Which of 10 crystals with the zinc-blende structure has a band gap of 0.370 eV, within 0.060 eV? The band gap is calculated for one candidate at a time with LDA in Elk 10.4.9. All structures are those obtained by prior relaxation with PBE. The candidates, with their known mean atomic mass:

```
candidate  mean atomic mass (u)
GaSb                       95.7
CdS                        72.2
CuCl                       49.5
InSi                       71.5
AlP                        29.0
CdTe                      120.0
AlN                        20.5
CuI                        95.2
AlAs                       51.0
HgSe                      139.8
```

Earlier results for crystals with the zinc-blende structure show that those with a higher mean atomic mass mostly have a smaller band gap, which guides the choice of candidates. Starting with AlN, the result is 3.224 eV. To lower the result, HgSe, with a higher mean atomic mass of 139.8 u, is calculated next: 0.000 eV. From the last two results, a linear estimate gives a mean atomic mass of about 126.1 u. The closest candidate left is CdTe (120.0 u), which gives 0.356 eV. This meets the target of 0.370 eV within the tolerance, so the crystal is the one looked for.